### Tuning the volume per atom of ZrHf2C2N (P3m1) by biaxial strain in the (0001) plane

At which biaxial strain in the (0001) plane does the volume per atom of ZrHf2C2N (P3m1) reach 12.98 Å³, within 0.03 Å³? Calculations with PBE in SIESTA 5.4.2 answer this. The available settings are limited to -1.2, 0, +1.2 and +2.4 %.

A first run at 0 % yields 12.52 Å³. The current value is too low. It is known that stretching a crystal usually gives it more volume. The next setting is therefore +2.4 %, giving 12.98 Å³. This meets the target within the tolerance. The search ends after two runs.